I sought the pressure at which the density of ZrHfMo4 (F-43m) reaches 10.272 g/cm³ within 0.050 g/cm³, using PBE calculations in GPAW. Calculations can be carried out only at the following settings: 0, 5, 10 and 15 GPa.

My first run used 0 GPa and gave a value of 9.938 g/cm³. Given that pressure raises the density, and that the value so far was too low, the appropriate next setting was 10 GPa. At this setting I found 10.419 g/cm³. From a linear estimate through the last two points, the target should lie at roughly 6.9 GPa. I chose 5 GPa as the nearest available setting, which gave 10.186 g/cm³. Neither 5 GPa nor 10 GPa brought the result within the tolerance, although these adjacent settings bracket the target of 10.272 g/cm³. The best of the two is 5 GPa, at 10.186 g/cm³. By linear interpolation, the target would be met at approximately 6.8 GPa.